**Pressure as a route to a target mean nearest-neighbour distance in Li2NbBiO6 (R-3)**

Calculations with PET-OMat-S in UPET 0.3.1 are used to find the pressure at which Li2NbBiO6 (R-3) has a mean nearest-neighbour distance of 1.9296 Å. A deviation of up to 0.0030 Å is accepted. The available settings are 0, 2, 4, 6 and 8 GPa, and no others can be run.

The first setting is 0 GPa, and it gives 1.9854 Å. So far the result is too high. It is known that pressure usually brings the atoms closer together. This points to 2 GPa as the next setting, which gives 1.9683 Å. By a linear estimate from the last two runs, the target lies at about 6.5 GPa. The next run uses the nearest setting, 6 GPa, and gives 1.9422 Å. A straight line through the last two points crosses the target at about 7.9 GPa. Of the available settings, 8 GPa is nearest. It gives 1.9299 Å. This result is close enough to the target, so no further run is needed.